The density of 13 crystals that contain aluminium is not yet known. One with 4.91 g/cm³, within 0.10 g/cm³, is wanted. They are calculated one at a time with WC in SIESTA 5.4.2. The mean atomic mass of each candidate is already known:

\begin{tabular}{lrr}
\hline
candidate & structure & mean atomic mass (u) \\
\hline
Al2NiCu5 & R-3m & 53.8 \\
Li3AlGa2S6 & C2/m & 31.6 \\
ScAl3N4 & Pm-3m & 22.7 \\
Al2NiRu & P4/mmm & 53.4 \\
Ti2Al3Co & P4mm & 39.3 \\
Al2In & CdI2 type & 56.3 \\
Al4CuMo & I4/mmm & 44.6 \\
AlCuO2 & P6\_3/mmc & 30.6 \\
Al2CoNi & P2\_1 & 42.9 \\
AlGaSbAs & Pm & 73.3 \\
Li3AlGa2S3O3 & P1 & 27.6 \\
InAlSb2 & P-4m2 & 96.3 \\
Al3Cu & Cu3Au type & 36.1 \\
\hline
\end{tabular}

Earlier results on crystals that contain aluminium give a trend. Where the mean atomic mass is higher, the density is mostly higher. The choice of candidate follows it.

The first calculation, for Al4CuMo, gives 4.21 g/cm³. The value is too low. So the next pick is Al2In, whose mean atomic mass is higher, at 56.3 u. It gives 4.72 g/cm³. Since this falls short of the target, the search moves to a higher mean atomic mass. AlGaSbAs has 73.3 u and gives 4.63 g/cm³. Against the rule of thumb, AlGaSbAs moved the result further from the target. The mean atomic mass alone does not settle it. The search continues. As the result falls short of the target, the next candidate has a higher mean atomic mass. InAlSb2 (96.3 u) yields 4.96 g/cm³. Its value meets the target of 4.91 g/cm³. This is the crystal that was looked for.